# Volume per atom of MnCoNi6 (Pmm2) as a function of strain along [001] under uniaxial stress

For MnCoNi6 (Pmm2), we searched for the strain along [001] under uniaxial stress at which the volume per atom equals 11.228 Å³ to within 0.010 Å³, using PBE as implemented in VASP. Runs could be performed only at 0, +1.5, +3 and +4.5 %.

The search begins at +4.5 %, with a result of 11.377 Å³. Our value is too high. We know that stretching a crystal usually gives it more volume, so the next setting to try is +3 %, and it yields 11.300 Å³. A straight line through the last two runs reaches the target at about +1.6 %. The nearest available setting is +1.5 %, which gives 11.223 Å³. This value is close enough to the target of 11.228 Å³, and no further runs are needed.

Each run mentioned in the text appears in the table below, arranged in the order of calculation.

| strain (%) | volume per atom (Å³) |
|---|---|
| 4.5 | 11.377 |
| 3 | 11.300 |
| 1.5 | 11.223 |